In this section I look among 11 crystals that contain calcium for one whose Young's modulus is 42 GPa, to within 6 GPa. Each candidate was calculated in turn with SevenNet-l3i5, using SevenNet.

For each candidate I already have the formation energy from previous calculations, which the following table lists.

```
candidate     structure  formation energy (eV/atom)
Ca9Ge2SnO3        P-3m1                       -1.59
Ca3TiAs2C         P-6m2                       -0.51
CaSnPb2          P4/mmm                       -0.33
CaZn3O4            P3m1                       -1.73
SrCaHf2O6          Amm2                       -3.36
CaZrPd2Sn2          R3m                       -0.77
Ba4CaO5            I4/m                       -2.54
Ca6GeSnO2        P4/mmm                       -1.60
SrCaZr2O6          Imm2                       -3.23
Ca2Nb2O7         Cmc2_1                       -2.83
Sr2CaMgC4O12         Pm                       -2.20
```

To choose among the candidates, I rely on a trend seen in earlier results for crystals that contain calcium: where the formation energy is higher, the Young's modulus is mostly lower. The first candidate is SrCaZr2O6, with a Young's modulus of 186 GPa. Too high. The next choice is therefore CaZrPd2Sn2, with a higher formation energy of -0.77 eV/atom. Its result is 62 GPa. From the last two results, a linear estimate gives a formation energy of about -0.37 eV/atom for the target. The candidate left with the closest formation energy is CaSnPb2 (-0.33 eV/atom), and it gives 21 GPa. A straight line through the last two results puts the target at a formation energy of about -0.56 eV/atom. Of the remaining candidates, Ca3TiAs2C comes nearest, at -0.51 eV/atom, and it gives 39 GPa. That matches the target of 42 GPa, and the search among the crystals is complete.